# Screening crystals of space group Cc for a target band gap

The search covers 12 crystals of space group Cc. Sought: a band gap of 4.3 eV within 0.2 eV, calculated with HSE06@PBE in GPAW 26.7.0, one candidate per run. Geometries come from an earlier relaxation with LDA. Each candidate's mean atomic mass is already available:

| candidate | mean atomic mass (u) |
|---|---|
| Ga2InP3 | 58 |
| Ga2O3 | 37 |
| HfSiN2O | 50 |
| Ga2S3 | 47 |
| Li2TeO3 | 32 |
| MgZn2S3 | 42 |
| Ga2BP3 | 41 |
| Li2SeO3 | 23 |
| Li2SO3 | 16 |
| In2Te3 | 122 |
| Li2SiGeO5 | 22 |
| ZrWO5 | 51 |

Among crystals of space group Cc, those with a higher mean atomic mass have mostly had a smaller band gap in earlier results. The choice follows this trend.

1. For Ga2BP3, calculated first, the result is 1.8 eV.
2. Since the value is below the target, Li2SO3 follows, with its lower mean atomic mass of 16 u. It gives 6.3 eV.
3. Linear estimate from the last two results: mean atomic mass about 27 u. Closest remaining candidate Li2SeO3 (23 u) gives 5.0 eV.
4. A higher mean atomic mass should lower the result. Candidate Ga2O3 (37 u) gives 4.3 eV.

The target was 4.3 eV, and this crystal meets it. Search stopped after four runs.